**Selecting among crystals of four elements by mean nearest-neighbour distance**

We look among 10 crystals of four elements for one with a mean nearest-neighbour distance of 2.60 Å, to within 0.03 Å. Each candidate is calculated separately with LDA in the unnamed plane-wave code. The table below gives the known mean atomic mass of each candidate.

| candidate | mean atomic mass (u) |
|---|---|
| Ge2SnPbSe4 (P4/mmm) | 98.4 |
| GaInSbAs (R3m) | 95.3 |
| Ba2Ge2Te3Se3 (Cm) | 104.0 |
| ZnCr6GeC2 (P4/mmm) | 47.4 |
| TlCuSnN2 (P-4m2) | 82.9 |
| TiTlCuN2 (P-4m2) | 68.8 |
| MgZn3Cd2Se6 (P31m) | 76.6 |
| Al6CuRuMo (I4mm) | 46.9 |
| Ti2SnPb3O9 (Cm) | 65.3 |
| Ba2TiMoO6 (Fm-3m) | 51.4 |

We rely on a trend seen earlier for crystals of four elements: where the mean atomic mass is higher, the mean nearest-neighbour distance is mostly larger as well. This helps decide which candidate comes next.

1. The calculation for TiTlCuN2, our first candidate, returns 2.15 Å.
2. Too low. We move to a crystal with a higher mean atomic mass, namely Ge2SnPbSe4 (98.4 u), which gives 2.89 Å.
3. The last two results, joined by a straight line, indicate a mean atomic mass of about 86.8 u. The next candidate is therefore TlCuSnN2, whose mean atomic mass of 82.9 u is closest, and the calculation gives 2.26 Å.
4. According to a straight line through the two most recent results, the target corresponds to a mean atomic mass of about 91.3 u. The candidate closest to this value is GaInSbAs, with 95.3 u, and it produces 2.58 Å.

This crystal meets the target of 2.60 Å within the tolerance, so it is the one we were looking for, found after four runs.